This entry searches 9 crystals of space group Pm that contain tellurium for one with a lattice parameter b of 4.3690 Å, allowing 0.0100 Å. I calculate candidates in turn with r2SCAN+D4, using VASP 6.6.1. For all candidates the mean atomic mass is known in advance:

| candidate | mean atomic mass (u) |
|---|---|
| AlInTeSe | 87.09 |
| Bi3SbTe6 | 151.43 |
| MgCdHg2Te3S | 119.09 |
| Zn3CdTe2Se2 | 90.21 |
| AlGaIn2Te2Se2 | 92.44 |
| Sb4Te2Se3S | 101.12 |
| BiSb3Te6 | 133.99 |
| GaInTeSe | 97.78 |
| Sb2TeSeS | 96.43 |

For crystals of space group Pm that contain tellurium, earlier results suggest that a higher mean atomic mass mostly goes with a larger lattice parameter b, and the choice of candidates follows this.

The calculation for AlGaIn2Te2Se2, the first candidate, gives 4.0344 Å. Since the value is too low, a higher mean atomic mass is needed. BiSb3Te6 has 133.99 u and gives 4.3120 Å. That is too low, so the next candidate should have a higher mean atomic mass: Bi3SbTe6, with 151.43 u. It gives 4.3692 Å. So this is the crystal that fits the target of 4.3690 Å. The search ends after three runs.